Which of the 9 point defects in crystals that contain rhenium reaches a change in volume per atom of 0.30 %, within 0.02 %, follows from calculations with PET-OMat-S in UPET 0.3.1, run for one candidate at a time.

The table below lists the distance to the site's neighbours for each candidate, taken from earlier calculations.

```
candidate  crystal structure                                                               defect  mean distance to neighbours (Å)
Re3N                    Amm2  Sn-doped, +3% biaxial strain in the (11-20) plane, cell of 32 atoms                           2.8683
Ti2RuRe              Heusler                                            V-doped, cell of 32 atoms                           2.7254
Re3W4                   I4mm                                                                5% Ta                           2.7632
ScNb3Re2                Imm2                                           Zr-doped, cell of 36 atoms                           3.1981
Re2WO9                P4/mmm                                                              5.56% N                           1.8931
TiTaRe2              Heusler                                           Nb-doped, cell of 32 atoms                           2.7533
Na2Re2AsP               P4mm    Se-doped, +3% biaxial strain in the (001) plane, cell of 24 atoms                           2.5154
FeReAs                 P-62m                                                             16.7% Ni                           2.6603
Re7B3                 P6_3mc                                                              7.14% W                           2.2751
```

Earlier results for point defects in crystals that contain rhenium show that those with a larger distance to the site's neighbours mostly have a smaller change in volume per atom. This guides the choice of candidates.

A calculation for Zr-doped ScNb3Re2, the first candidate, gives a change in volume per atom of 0.08 %. Too low. A candidate with a smaller distance to the site's neighbours follows, namely Re3W4 with 5% Ta at 2.7632 Å, and yields 0.29 %. The crystal therefore fits the target, which ends the search.